# Solution: choosing the biaxial strain in the (100) plane that gives Si7Ge3 (Cm) its wanted strain normal to the plane

The task is to find the biaxial strain in the (100) plane at which Si7Ge3 (Cm) has a strain normal to the plane of 0.82 %, within 0.10 %. The runs use PBE in GPAW 26.7.0. Only the following settings are available: -2, -1, +1 and +2 %.

The first run, at +2 %, gives −0.92 %. So far the result is too low, and a crystal that is stretched in a plane usually gets thinner across it. This points to +1 % as the next setting. It gives −0.47 %. Drawing a straight line through the last two results puts the target at about −1.9 %, so −2 % is run next and gives 1.05 %. Since the target falls between the values at −2 % and +1 %, −1 % is tried, giving 0.51 %. As the target of 0.82 % sits between the results of the neighbouring settings −2 % and −1 % and neither is within the tolerance, no setting fits. −2 % is the closer of the two, at 1.05 %. Drawing a straight line between the two results, the target would be met at about −1.6 %.